**Screening films with (110) faces by work function**

The search is for a crystal among 13 films with (110) faces whose work function is 3.02 eV, within 0.09 eV. Candidates are calculated one at a time with PBEsol in SIESTA 5.4.2.

The table below lists the mean nearest-neighbour distance of each candidate, taken from calculations made earlier.

| candidate | crystal structure | film | mean nearest-neighbour distance (Å) |
|---|---|---|---|
| TiZn(110) | CsCl type | 6.6 Å | 2.66 |
| LiTiO2(110) | P4/mmm | 4.2 Å | 1.98 |
| FeRu2Si(110) | Heusler | 6.3 Å | 2.49 |
| LuAu(110) | CsCl type | 7.4 Å | 2.93 |
| LiAg2Sn(110) | Heusler | 9.3 Å | 2.78 |
| HfAlRu2(110) | – | 9 Å, Al at the surface | 2.61 |
| Ni2AuPt(110) | – | 8 Å, Au at the surface | 2.55 |
| LiMg(110) | CsCl type | 9.7 Å | 2.95 |
| LaMg3(110) | Fm-3m | 5.3 Å | 3.21 |
| PtSn4(110) | Ccce | 11.2 Å | 2.73 |
| FeNi2Pt(110) | Pmmm | 4.2 Å | 2.43 |
| AlRu(110) | CsCl type | 16.8 Å | 2.58 |
| Ni4Au2SnBi(110) | – | 9 Å, Bi at the surface | 2.59 |

Since earlier results for films with (110) faces mostly pair a larger mean nearest-neighbour distance with a smaller work function, the candidates are chosen accordingly.

For AlRu(110), the first candidate, the calculated work function is 4.67 eV. Too high a result calls for a larger mean nearest-neighbour distance. The choice falls on LaMg3(110), whose mean nearest-neighbour distance is 3.21 Å, and it gives 2.76 eV. Too low a result calls for a smaller mean nearest-neighbour distance. The choice falls on LiMg(110), whose mean nearest-neighbour distance is 2.95 Å, and it gives 3.06 eV. This crystal meets the target, and the search ends after three runs.